Which of 16 crystals of space group P4bm has a lattice parameter a of 8.391 Å, within 0.030 Å? To answer this, the lattice parameter a is computed with PBE+U, using VASP, for one candidate at a time.

The table lists each candidate together with its mean atomic mass, which is already known.

```
candidate   mean atomic mass (u)
Ba2CrSn2O8                  53.2
Sr2CrGe2O8                  38.5
V3In2O8                     39.3
Rb2V3O8                     34.8
Rb2V2MnO8                   35.1
V3Tl2O8                     53.0
Ca2VSi2O8                   24.3
Sr2MnGe2O8                  38.7
V2Tl2FeO8                   53.4
Sr2VGe2O8                   38.4
Ba2VGe2O8                   46.1
Ba2MnGe2O8                  46.4
Sr2MnSi2O8                  31.9
Na2V3O8                     25.1
Cr3Hg2O8                    52.7
Na2MnP2O8                   22.4
```

For crystals of space group P4bm, earlier results show a general trend: where the mean atomic mass is higher, the lattice parameter a is mostly larger. This trend guides the choice.

The first candidate is Ba2VGe2O8, whose lattice parameter a comes out as 8.809 Å.

Since the result is above the target, a crystal with a lower mean atomic mass is chosen next. This is Na2V3O8, whose mean atomic mass is 25.1 u, and its result is 8.969 Å.

Contrary to the rule of thumb, Na2V3O8 gives a value further from the target. This shows that the mean atomic mass does not decide the outcome alone, and the search goes on. Since the result is above the target, a crystal with a lower mean atomic mass is chosen next. This is Na2MnP2O8, whose mean atomic mass is 22.4 u, and its result is 8.258 Å.

A linear estimate from the last two results suggests a mean atomic mass of roughly 22.9 u. The closest remaining candidate is Ca2VSi2O8 (24.3 u), which yields 8.374 Å.

Since this result is within the tolerance of the target value, the search among the candidates is complete.